For Ge (diamond), we search for the biaxial strain in the (111) plane that brings the density to 5.21 g/cm³ within 0.01 g/cm³. Each run is a Tersoff calculation in LAMMPS 22 Jul 2025. Keep in mind that calculations can be run only at -0.75, 0, +0.75 and +1.5 %, so the answer has to be one of these settings.

The first run, at 0 %, gives 5.33 g/cm³. The result so far is too high, and stretching a crystal usually lowers its density. On that basis the search continues with +0.75 %, which returns 5.27 g/cm³. Drawing a straight line through the last two results, we expect the target at about +1.50 %. The nearest setting we can use is +1.5 %, and it gives 5.20 g/cm³. With this result inside the tolerance, the search is complete. It took three runs in total.